The strain normal to the plane of Al2SbAs (R3m) as a function of biaxial strain in the (11-20) plane

The aim here is to find the biaxial strain in the (11-20) plane that gives Al2SbAs (R3m) a strain normal to the plane of -0.6 %, within 0.1 %. I ran the calculations with PBEsol+D3(BJ) in SIESTA. The settings are limited to -2, -1, +1 and +2 %, so any run has to use one of them.

I started at +2 %, which gave -1.2 %.
The value so far is too low. Since a crystal that is stretched in a plane usually gets thinner across it, I moved to +1 %, which gave -0.6 %.
Since this lies within the tolerance, no further runs were needed. The search took two runs in total.